Which of 11 crystals of space group P2/m that contain nitrogen has a bulk modulus of 223.3 GPa, within 3.0 GPa, is determined by calculating the bulk modulus of one candidate at a time with PET-OMAD-S in UPET. Earlier calculations give the following values of volume per atom for the candidates.

| candidate | volume per atom (Å³) |
|---|---|
| YSc2AlN4 | 11.4 |
| Ti7MoN8 | 9.3 |
| YIn5N6 | 12.9 |
| Sc2AlGaN4 | 10.0 |
| YScAlGaN4 | 11.3 |
| YScAl2N4 | 10.5 |
| YScN2 | 12.7 |
| ZrHf2TiN4 | 11.0 |
| ScAlIn2N4 | 11.2 |
| ScAl2GaN4 | 9.3 |
| ZrTi2N3 | 10.2 |

For crystals of space group P2/m that contain nitrogen, earlier results indicate that the bulk modulus is mostly lower where the volume per atom is larger. This trend is used to select the next candidate.

1. Starting with YScAl2N4, the calculated bulk modulus is 197.2 GPa.
2. With the value too low, the next choice is Sc2AlGaN4, whose volume per atom of 10.0 Å³ is smaller. The calculation gives 225.0 GPa.

This lies within the tolerance, which identifies this crystal as the one sought.